# Crystals that contain iridium: selection by density of states near the Fermi level

Among 13 crystals that contain iridium, one is sought whose density of states near the Fermi level equals 0.56 states/eV per atom within 0.03 states/eV per atom. Each candidate is calculated in turn with LDA in SIESTA 5.4.2.

For each candidate, the mean nearest-neighbour distance has already been calculated. These values are given in the table that follows.

```json
[
  {"candidate": "Cu3Ir", "structure": "P6_3/mmc", "mean nearest-neighbour distance (Å)": 2.53},
  {"candidate": "Co2PtIrSi4", "structure": "Pm", "mean nearest-neighbour distance (Å)": 2.28},
  {"candidate": "RhIr", "structure": "R-3m", "mean nearest-neighbour distance (Å)": 2.67},
  {"candidate": "Zr3Al3PdIr2", "structure": "P-62m", "mean nearest-neighbour distance (Å)": 2.64},
  {"candidate": "PtIrSiGe", "structure": "Pmn2_1", "mean nearest-neighbour distance (Å)": 2.43},
  {"candidate": "Hf3IrSi4", "structure": "Pm", "mean nearest-neighbour distance (Å)": 2.52},
  {"candidate": "IrRu3", "structure": "Pmm2", "mean nearest-neighbour distance (Å)": 2.63},
  {"candidate": "PdPt2IrSi4", "structure": "Pm", "mean nearest-neighbour distance (Å)": 2.41},
  {"candidate": "Al4NiIr2Ru", "structure": "Cmmm", "mean nearest-neighbour distance (Å)": 2.52},
  {"candidate": "InIrAs", "structure": "half-Heusler", "mean nearest-neighbour distance (Å)": 2.66},
  {"candidate": "Ni2Ir4Ge3", "structure": "Amm2", "mean nearest-neighbour distance (Å)": 2.47},
  {"candidate": "Ti3IrSi4", "structure": "Pm", "mean nearest-neighbour distance (Å)": 2.46},
  {"candidate": "IrMoO5", "structure": "Amm2", "mean nearest-neighbour distance (Å)": 1.87}
]
```

In earlier results for crystals that contain iridium, those with a larger mean nearest-neighbour distance mostly had a higher density of states near the Fermi level. The search relies on this trend when choosing candidates.

1. The first calculation is made for IrMoO5 and yields 0.26 states/eV per atom.
2. This is too low, so the next candidate should have a larger mean nearest-neighbour distance: Co2PtIrSi4, with 2.28 Å. It gives 0.28 states/eV per atom.
3. Since the result is below the target, a crystal with a larger mean nearest-neighbour distance is chosen next. This is Ni2Ir4Ge3, whose mean nearest-neighbour distance is 2.47 Å, and its result is 0.72 states/eV per atom.
4. A linear estimate from the last two results suggests a mean nearest-neighbour distance of roughly 2.40 Å. The closest remaining candidate is PdPt2IrSi4 (2.41 Å), which yields 0.22 states/eV per atom.
5. Drawing a straight line through the two most recent results points to a mean nearest-neighbour distance near 2.45 Å. Among the crystals left, Ti3IrSi4, at 2.46 Å, is nearest, and its result is 0.55 states/eV per atom.

That result is within the tolerance, so this is the crystal that was sought.